Among 14 crystals that contain lanthanum, we look for a band gap of 1.625 eV, to within 0.200 eV, running r2SCAN+rVV10 in VASP for one candidate after another.

From earlier calculations, each candidate has a known formation energy:

| candidate | structure | formation energy (eV/atom) |
|---|---|---|
| LaAlPbO4 | I4mm | −2.9565 |
| La2GeI2 | R-3m | −1.6564 |
| LaPbPI2 | P-6m2 | −0.7503 |
| LaNbSiGeO8 | I-4m2 | −2.8053 |
| LaNbSi2O8 | I-4m2 | −3.1203 |
| La2GeBr2 | R-3m | −1.8671 |
| LaAlO3 | cubic perovskite | −3.7608 |
| LaNbPb2O6 | Pmm2 | −2.4647 |
| LaAuO3 | cubic perovskite | −1.6649 |
| LaRu4Sb12 | Im-3 | −0.4232 |
| La3InN | Pm-3m | −1.0956 |
| LaAu | CsCl type | −0.8391 |
| LaLuAl2O6 | P-3m1 | −3.5023 |
| LaAgO3 | cubic perovskite | −1.8265 |

Guiding the choice is a trend from earlier results for crystals that contain lanthanum: those with a higher formation energy mostly have a smaller band gap.

Starting with La3InN gives 0.000 eV.

That is too low, so a crystal with a lower formation energy is next: LaNbPb2O6, whose formation energy is −2.4647 eV/atom. It gives 2.067 eV.

From the last two results, a straight line points to a formation energy near −2.1719 eV/atom. Running La2GeBr2, at −1.8671 eV/atom, gives 0.599 eV.

Between −2.4647 eV/atom and −1.8671 eV/atom is where the formation energy of the wanted crystal should lie, judging by the results so far and the rule used for the search. No untried candidate lies in that range, so the search ends without a result. The closest value, 2.067 eV, belongs to LaNbPb2O6.